For AlH3 (Pnnm), which strain along [100] under uniaxial stress gives a volume per atom of 9.890 Å³, to within 0.007 Å³? Calculations with SevenNet-0, run in SevenNet, will tell us. The runs are restricted to -1, 0, +1 and +2 %, and no other settings can be used.

The first calculation is made at 0 % and gives 9.800 Å³. The value so far is too low. Since stretching a crystal usually gives it more volume, the next setting should be +1 %, which gives 9.849 Å³. From a straight line through the two most recent points, the target lies near +1.8 %. At +2 %, the nearest available setting, the result is 9.895 Å³. This result is close enough to the target, so no further runs are needed.